## Identification of a crystal with a prescribed transverse speed of sound among crystals that contain silver

The task is to identify which of 11 crystals that contain silver has a transverse speed of sound of 2.22 km/s within 0.03 km/s. Candidates are calculated one after another with PET-MAD-S 1.6, using UPET 0.3.1. The mean atomic mass of each candidate is already known and is listed in the following table.

```
candidate       structure  mean atomic mass (u)
AgGeF6                P-1                 36.81
Cs2ScAgCl6         P4/mmm                 63.13
Zn2AlAgSe3S            Cm                 66.82
Cu3AgHg2Sn2Te8         C2                122.37
CuAgPdSn           Pmn2_1                 99.14
InCuAg2              Pmm2                 98.53
CuAgBr2               R3m                 82.81
NaAgIBr               R3m                 84.42
BeAg2GeS4             I-4                 53.20
TiAg3                Imm2                 92.87
Zn4AlGaAg2Se8        Amm2                 75.36
```

Candidates were chosen with reference to earlier results for crystals that contain silver, which show that a higher mean atomic mass mostly goes with a lower transverse speed of sound. For Zn4AlGaAg2Se8, the first candidate, the transverse speed of sound is calculated to be 2.07 km/s. A crystal with a lower mean atomic mass is required because the result lies below the target. Zn2AlAgSe3S, with a mean atomic mass of 66.82 u, is calculated next and gives 2.19 km/s. As this value lies within the tolerance of the target, the search among the crystals was concluded with this candidate.